Which of 11 crystals that contain bromine has a formation energy of -0.34 eV/atom, to within 0.07 eV/atom? We calculate the formation energy for one candidate at a time, using PBEsol in VASP. We start from what earlier calculations have already established, namely the mean nearest-neighbour distance of each candidate, given in the table that follows.

| candidate | structure | mean nearest-neighbour distance (Å) |
|---|---|---|
| Cs2CdSnBr3Cl3 | Pmmm | 2.918 |
| KBr | rock salt | 3.277 |
| MgNiPBr | Pmm2 | 2.311 |
| InBSBr4 | F-43m | 2.528 |
| CsRbZn2Br6 | P-6m2 | 2.826 |
| CsSnI2Br | Pmmm | 3.232 |
| Rb3AgBr4 | Pm-3m | 3.283 |
| Al2PBr | Pmn2_1 | 2.368 |
| MnNiAsBr | P3m1 | 2.467 |
| BaSrBr2F2 | R-3m | 2.839 |
| CsSnIBr2 | Amm2 | 3.152 |

For crystals that contain bromine, earlier results indicate that mean nearest-neighbour distance and formation energy mostly run against each other. A larger mean nearest-neighbour distance tends to mean a smaller value of formation energy, and we let this steer the search.

The search opens with BaSrBr2F2, whose formation energy is -2.88 eV/atom. This is too low, so we turn to a crystal with a smaller mean nearest-neighbour distance: MgNiPBr, whose mean nearest-neighbour distance is 2.311 Å. It gives -0.37 eV/atom. This is the crystal we were looking for, and it took two runs to find it.